# Matching a set longitudinal speed of sound within crystals of three elements

Which of 11 crystals of three elements has a longitudinal speed of sound of 4.053 km/s, within 0.100 km/s? The longitudinal speed of sound is calculated for one candidate at a time with SevenNet-0 in SevenNet. Earlier calculations give the mean nearest-neighbour distance of each candidate:

| candidate | mean nearest-neighbour distance (Å) |
|---|---|
| HfNbB2 (R-3m) | 2.36 |
| ZnGeAs2 (R3m) | 2.45 |
| CrPt2W5 (P-4m2) | 2.56 |
| Pb3SeS2 (P-3m1) | 3.03 |
| TiVO4 (Cmcm) | 1.83 |
| CoNi3Si2 (Pmc2_1) | 2.31 |
| TaNbCo4 (F-43m) | 2.52 |
| GaB3P4 (P-43m) | 2.04 |
| HfNbIr6 (Fm-3m) | 2.79 |
| CaZn2O3 (P3m1) | 2.04 |
| Zr2CO (R-3m) | 2.31 |

The choice follows a trend seen in earlier results for crystals of three elements: where the mean nearest-neighbour distance is larger, the longitudinal speed of sound is mostly lower. The search starts with Zr2CO, which gives 6.668 km/s. To bring the value down, HfNbIr6 is taken next, with a larger mean nearest-neighbour distance of 2.79 Å. It gives 4.419 km/s. The result exceeds the target. Next is a crystal with a larger mean nearest-neighbour distance, Pb3SeS2 (3.03 Å), which gives 3.168 km/s. The search ended without a match. The wanted crystal should have a mean nearest-neighbour distance between 2.79 Å and 3.03 Å. None of the untried candidates lies in this interval. Closest: HfNbIr6, with 4.419 km/s.